Which of 13 crystals that contain sulfur reaches a band gap of 1.0 eV? A deviation of up to 0.1 eV is accepted. The candidates are calculated one after the other, using HSE06@PBE in GPAW 26.7.0. The geometries come from a prior relaxation with r2SCAN. For each candidate, the mean atomic mass is already known. It is given below.

| candidate | mean atomic mass (u) |
|---|---|
| CdSbS2Br (C2/m) | 75.6 |
| Zn3SeS2 (Cm) | 56.5 |
| Pb8Se5S3 (P2/m) | 134.3 |
| ZnPbS2 (R3m) | 84.2 |
| Mg3Zn2Cd3S8 (Pm) | 49.8 |
| Cd3Pb9Te6SeS5 (Cm) | 133.6 |
| Zn2Cd3HgS6 (Cm) | 71.7 |
| Zn2CdS3 (P3m1) | 56.6 |
| Zn2SeS (R3m) | 60.4 |
| Mg5ZnTeSe3S2 (Pm) | 51.3 |
| Ag6AsPS6 (R3) | 67.5 |
| Rb4B4Se5S7 (P1) | 50.2 |
| ZnBeTeS (Cm) | 58.5 |

The choice of candidates relies on earlier results for crystals that contain sulfur. There, the band gap mostly falls as the mean atomic mass rises. Those with a higher mean atomic mass mostly have a smaller band gap.

Zn3SeS2 is calculated first. It gives 2.8 eV. The value lies above the target. So the next candidate should have a higher mean atomic mass. Pb8Se5S3 is chosen, at 134.3 u. Its result is 0.7 eV. The result falls short. The search moves to a lower mean atomic mass. The candidate is ZnPbS2, at 84.2 u. The result is 1.6 eV. The last result is too high. A crystal with a higher mean atomic mass is next. This is Cd3Pb9Te6SeS5, with a mean atomic mass of 133.6 u. It gives 1.0 eV. With 1.0 eV, Cd3Pb9Te6SeS5 matches the target of 1.0 eV. No further candidates are calculated.